The question addressed is at which biaxial strain in the (0001) plane the maximum zone-centre phonon frequency without LO shift of ThGa2 (P6/mmm) comes to 275.69 cm⁻¹, within 2.00 cm⁻¹. It is answered with r2SCAN calculations in the unnamed plane-wave code. Runs are restricted to -1.5, -0.75, 0, +0.75 and +1.5 %.

The first run, at −1.5 %, gives 283.30 cm⁻¹.

0 % was chosen next and gave 265.38 cm⁻¹. It was selected because the first run, made at an extreme setting, gave a value that was too high, which leaves only the settings on one side.

By linear estimate, the target should be reached at about −0.86 %. The next run is therefore made at −0.75 %, which gives 274.59 cm⁻¹.

The tolerance is met, and the search is concluded after three runs.